Finding the biaxial strain in its plane at which HgSnTeSe (single layer) reaches a target mean nearest-neighbour distance

We look for the biaxial strain in its plane that brings the mean nearest-neighbour distance of HgSnTeSe (single layer) to 2.8198 Å (tolerance 0.0010 Å), using PET-OMat-S in UPET 0.3.1. Runs are possible only at 0, +0.75, +1.5 and +2.25 %.

The first try uses +2.25 % and yields 2.8257 Å. Because stretching a crystal usually moves its atoms apart, a value that is too high calls for a step toward +1.5 %. That run yields 2.8194 Å. The result is close enough to the target of 2.8198 Å. The search stops here.